### Finding the strain along [010] under uniaxial stress that gives Ta2O5 (Cmmm) the wanted volume per atom

To find the strain along [010] under uniaxial stress that gives Ta2O5 (Cmmm) a volume per atom of 13.764 Å³ (within 0.009 Å³), I ran SIESTA 5.4.2 with PBEsol at several settings. Keep in mind that the settings are limited to -1.5, -0.75, 0, +0.75 and +1.5 %.

I started at 0 %. That gave 13.748 Å³.

So far the value is too low. Since stretching a crystal usually gives it more volume, the next setting should be +0.75 %. It gives 13.791 Å³.

The search ends without a match. The target of 13.764 Å³ lies between the results for 0 % and +0.75 %, which are neighbouring settings. Both miss the tolerance. 0 % comes closest, with 13.748 Å³. A line between the two points gives about +0.28 %.